## A search among crystals of space group Pm for a given minimum optical phonon frequency

Among 9 crystals of space group Pm, one with a minimum optical phonon frequency of 75.0 cm⁻¹, within 1.0 cm⁻¹, is sought. Calculations with PBE+D3(BJ) in VASP 6.6.1 are run one candidate at a time.

Earlier calculations report the mean nearest-neighbour distance for all candidates. The values are collected in the following table.

\begin{tabular}{lr}
\hline
candidate & mean nearest-neighbour distance (Å) \\
\hline
ZrHfSe2S2 & 2.58 \\
Ga4Se3S & 2.42 \\
HfPtSe2S2 & 2.48 \\
Al4Se3S & 2.40 \\
In4Se3S & 2.62 \\
GeSnSe2S2 & 2.53 \\
GaIn3Te4 & 2.74 \\
WMoS4 & 2.40 \\
ZrSnSe2S2 & 2.58 \\
\hline
\end{tabular}

We choose candidates using a trend in earlier results for crystals of space group Pm. In these, the minimum optical phonon frequency is mostly lower when the mean nearest-neighbour distance is larger. We start with GaIn3Te4, which gives 35.0 cm⁻¹. The result is below the target. The next choice is In4Se3S, with a smaller mean nearest-neighbour distance of 2.62 Å. It gives 38.9 cm⁻¹. Too low. A crystal with a smaller mean nearest-neighbour distance is next. HfPtSe2S2 has 2.48 Å and gives 75.3 cm⁻¹. The result is close enough to the target of 75.0 cm⁻¹. This crystal is the answer, found after three runs.